The share of Br replaced by I at which the lattice parameter a of SnPbBr4 (single layer) reaches 4.498 Å, within 0.009 Å, was sought by calculations at the PBEsol level with VASP. Calculations can be performed only at the following settings: 0, 50, 87.5 and 100 %.

The search was started at 50 %. The result was 4.398 Å.
The first value lies below the target. To establish which way to proceed, a second run was carried out at 87.5 %. The result was 4.466 Å.
Although the change was in the right direction, it was insufficient. A run at 100 %, further on, yielded 4.492 Å.
This lies within the tolerance, and the search is ended.

In the table below, each run described above is given in the order of execution.

| share replaced (%) | a (Å) |
|---|---|
| 50 | 4.398 |
| 87.5 | 4.466 |
| 100 | 4.492 |